Determination of the biaxial strain in the (100) plane required for a target strain normal to the plane in NiCu3 (Cmmm)

For NiCu3 (Cmmm), the biaxial strain in the (100) plane required to bring the strain normal to the plane to −1.71 %, within 0.20 %, was established by a series of PBE calculations with GPAW. No runs are possible at settings other than -2.4, -1.2, +1.2 and +2.4 %.

A first run at −1.2 % gave 1.14 %. The value obtained so far was too high. Since a crystal that is stretched in a plane usually gets thinner across it, the search moved to +1.2 %, which gave −1.00 %. The target is reached at about +2.0 % according to a straight line through the last two results. At +2.4 %, the closest available setting, −1.84 % was found. The deviation from the target of −1.71 % is smaller than the tolerance, and the search was stopped at this point.

The runs described above are summarized below in chronological order.

| strain (%) | normal strain (%) |
|---|---|
| −1.2 | 1.14 |
| 1.2 | −1.00 |
| 2.4 | −1.84 |